The question here is simple: which biaxial strain in the (001) plane gives CaClF (P4/nmm) an in-plane stress of 1.58 GPa, to within 0.20 GPa? We answer it step by step with PBEsol calculations in VASP. Each calculation has to use one of the settings listed here: -3, -1.5, +1.5 and +3 %.

At +3 %, the first run comes out at 2.20 GPa.

With the value currently too high, we can use the fact that more stretching needs more tensile stress. This points us to +1.5 %, which gives 1.18 GPa.

Between the neighbouring settings +1.5 % and +3 %, the result passes the target of 1.58 GPa, yet neither lands within the tolerance. The search therefore ends without a match. The nearest result is 1.18 GPa, for +1.5 %, and interpolating in a straight line puts the target at about +2.1 %.